**On the choice of biaxial strain in the (100) plane that gives Ga4SbAsP2 (Pmm2) a desired in-plane stress**

The question here is at which biaxial strain in the (100) plane the in-plane stress of Ga4SbAsP2 (Pmm2) reaches 2.361 GPa, within 0.200 GPa, and calculations with GFN1-xTB in tblite are used to answer it. Runs are possible at no settings other than -2, -1, +1 and +2 %, so the question can be answered only to within the spacing of this set.

The first run, at +1 %, gives 1.244 GPa. It is known that more stretching needs more tensile stress. With the current value too low, this fixes the side on which the search must continue, and the run with +2 % returned 2.434 GPa. The value is within the tolerance, so the search stops at this point. Interpolating between the runs, one would reach exactly 2.361 GPa at about +1.94 %.